## The lattice parameter a of ZrSi2 (Cmcm) as a function of share of Si replaced by Ge

Calculations with PET-MAD-S 1.6 in UPET 0.3.1 are used to answer one question: at which share of Si replaced by Ge does ZrSi2 (Cmcm) reach a lattice parameter a of 3.67 Å, within 0.01 Å? Only a fixed set of settings can be run: 0, 12.5, 62.5, 87.5 and 100 %.

The search begins at 62.5 %, and this run gives 3.76 Å. The result is too high, but one point alone does not show the direction. A second run at 100 % gives 3.82 Å. This moved the value away from the target, so we go the other way. At 12.5 % the result is 3.69 Å. We moved in the right direction, but not far enough. So we continue to 0 %, which gives 3.67 Å. This meets the target of 3.67 Å within the tolerance. The search took four runs.